We screen 13 films that contain zinc for an ionisation energy of 5.535 eV, allowing 0.070 eV, with sequential LDA calculations in SIESTA. For each candidate, the band gap is known from earlier calculations, as the following table shows.

<table>
<tr><th>candidate</th><th>crystal structure</th><th>film</th><th>band gap (eV)</th></tr>
<tr><td>ZnO(10-10)</td><td>wurtzite</td><td>11.2 Å</td><td>1.11</td></tr>
<tr><td>ZnSnSb2(11-20)</td><td>R3m</td><td>4.4 Å</td><td>0.50</td></tr>
<tr><td>BaZnAsF(100)</td><td>P4/nmm</td><td>8.4 Å</td><td>1.12</td></tr>
<tr><td>MgZnSe2(10-10)</td><td>P6_3mc</td><td>10.8 Å</td><td>1.79</td></tr>
<tr><td>SrZnTe2(110)</td><td>–</td><td>9 Å, Zn at the surface</td><td>0.20</td></tr>
<tr><td>CaZn2Sb2(11-20)</td><td>P-3m1</td><td>4.4 Å</td><td>1.46</td></tr>
<tr><td>Zn2CdSe3(11-20)</td><td>P3m1</td><td>6.1 Å</td><td>1.99</td></tr>
<tr><td>Zn2SeS(11-20)</td><td>P3m1</td><td>7.8 Å</td><td>2.64</td></tr>
<tr><td>Zn3Hg2F10(001)</td><td>–</td><td>8 Å, Hg at the surface</td><td>2.47</td></tr>
<tr><td>ZnSiO3(100)</td><td>C2/m</td><td>17.6 Å</td><td>1.81</td></tr>
<tr><td>ZnHgTeSe(11-20)</td><td>P3m1</td><td>8.5 Å</td><td>1.47</td></tr>
<tr><td>ZnSiN2(11-20)</td><td>P3m1</td><td>6.1 Å</td><td>1.50</td></tr>
<tr><td>Zn2CdHg3Te6(010)</td><td>Cm</td><td>13.4 Å</td><td>1.19</td></tr>
</table>

We select candidates using earlier results for films that contain zinc, in which a larger band gap mostly accompanies a higher ionisation energy.

The search begins with CaZn2Sb2(11-20), which yields 4.737 eV. To bring the value up, we move to ZnSiO3(100), which has a larger band gap (1.81 eV). Its result is 6.804 eV. From a straight line through the two most recent results, the target corresponds to a band gap of about 1.60 eV. The closest remaining crystal is ZnSiN2(11-20) (1.50 eV), with a result of 5.572 eV. The value matches the target of 5.535 eV within the tolerance, so this crystal ends the search after three runs.